Crystals of space group Pmn2_1: crystal with a given volume per atom

Target: a volume per atom of 37.15 Å³ within 0.20 Å³. Candidates: 8 crystals of space group Pmn2_1. Calculations: AM05, SIESTA, one at a time. Known in advance, the mean atomic mass of every candidate:

| candidate | mean atomic mass (u) |
|---|---|
| SiPbO4 | 49.9 |
| CsTlPb2Br6 | 123.1 |
| NiPtSi2 | 77.5 |
| TaNb2SbC2S2 | 72.1 |
| CuAgPdSn | 99.1 |
| MgZnO2 | 30.4 |
| HfPtSi2 | 107.4 |
| CdSO4 | 34.7 |

The choice is guided by earlier results for crystals of space group Pmn2_1, in which those with a higher mean atomic mass mostly also have a larger volume per atom.

1. Run 1, SiPbO4: 11.04 Å³.
2. Below the target, so the choice moves to a higher mean atomic mass. HfPtSi2 (107.4 u) gives 15.19 Å³.
3. Since the last result is too low, the next candidate has a higher mean atomic mass: CsTlPb2Br6, at 123.1 u, giving 37.16 Å³.

This crystal is the one sought, and the search ends.